## Share of In replaced by Al required for a target formation energy in In4AsP3 (Amm2)

The share of In replaced by Al that brings the formation energy of In4AsP3 (Amm2) to −0.20 eV/atom ± 0.02 eV/atom is sought, using PBEsol in GPAW. The available settings are limited to 0, 25, 50, 75 and 100 %. No other values can be run.

Run 1 is at 50 %: −0.36 eV/atom. This is too low, and one run does not show which direction raises it. A second run at 25 % gives −0.27 eV/atom. From a straight line through the last two points, the target lies near 6 %. At 0 %, the nearest setting, the result is −0.21 eV/atom. The target is met within the tolerance, which ends the search.

For reference, the runs described above are tabulated below in chronological order.

| share replaced (%) | formation energy (eV/atom) |
|---|---|
| 50 | −0.36 |
| 25 | −0.27 |
| 0 | −0.21 |